Setting the volume per atom of Ti4Co7Si3Ge3 (R3m) by adjusting the pressure

Question: at which pressure does the volume per atom of Ti4Co7Si3Ge3 (R3m) reach 12.56 Å³, within 0.03 Å³? Calculations with MACE-MPA-0 in MACE answer it. Calculations can be done at 0, 2, 4 and 8 GPa and at no other settings.

Starting at 0 GPa gives 12.70 Å³. Pressure lowers the volume per atom. With the current value too high, the next setting is 4 GPa, which yields 12.42 Å³. A straight line through the two latest runs hits the target at about 2.0 GPa. At 2 GPa, the nearest available setting, the result is 12.55 Å³. The result is within tolerance, which ends the search after three runs.

In order of execution, the runs described above were:

| pressure (GPa) | volume per atom (Å³) |
|---|---|
| 0 | 12.70 |
| 4 | 12.42 |
| 2 | 12.55 |